For ZrHfO4 (Pc), the task is to find the biaxial strain in the (010) plane at which the band gap comes to 5.698 eV, give or take 0.010 eV. The runs were done with HSE06@PBE in GPAW 26.7.0. Before these calculations, the structures were relaxed with PBE, which is a different method from the one used for the values here. Keep in mind that we can only run the calculations at 0, +0.75, +1.5 and +2.25 %, so the answer has to be one of those settings.

At 0 %, the starting point, the result is 5.939 eV. Starting at an extreme setting has a useful consequence here: the value was too high, so every remaining candidate lies on the same side. The next run used +0.75 % and returned 5.881 eV.

Still not there, although the change went the right way. The next setting is +2.25 %, further on, and it gives 5.701 eV. That is within the tolerance, so the search stops here.